The task is to find, among 11 crystals of two elements, one with a minimum direct gap of 1.61 eV, within 0.20 eV. Candidates are calculated one by one with GAM in VASP 6.6.1.

Below are the candidates with their mean nearest-neighbour distance, taken from earlier calculations.

| candidate | mean nearest-neighbour distance (Å) |
|---|---|
| YP5 (P2_1/m) | 2.27 |
| WO3 (P4/nmm) | 1.81 |
| Y2O3 (P-3m1) | 2.29 |
| Sc2Se3 (C2/m) | 2.67 |
| Sc2S3 (C2/m) | 2.52 |
| SnO2 (I-42d) | 1.96 |
| SiO2 (P3_221) | 1.61 |
| Sc2O3 (C2/m) | 2.05 |
| BeTe (zinc blende) | 2.48 |
| CO2 (I-42d) | 1.39 |
| GeO2 (I-42d) | 1.75 |

The choice is guided by earlier results. For crystals of two elements, a larger mean nearest-neighbour distance mostly means a smaller minimum direct gap.

We start with SnO2, which gives 2.34 eV.

Since the result is too high, the next choice is Sc2O3, with a larger mean nearest-neighbour distance of 2.05 Å. The calculation gives 3.93 eV.

The result for Sc2O3 moved away from the target, against the rule of thumb. So the mean nearest-neighbour distance is not all that counts. The search continues. Since the result is too high, the next choice is BeTe, with a larger mean nearest-neighbour distance of 2.48 Å. The calculation gives 3.24 eV.

Too high. Next comes Sc2Se3, whose mean nearest-neighbour distance is larger at 2.67 Å. Its result is 1.02 eV.

A straight line through the last two results puts the target at a mean nearest-neighbour distance of about 2.62 Å. Of the remaining candidates, Sc2S3 comes nearest, at 2.52 Å. It gives 1.57 eV.

This crystal is the one we were looking for. The search ends after five runs.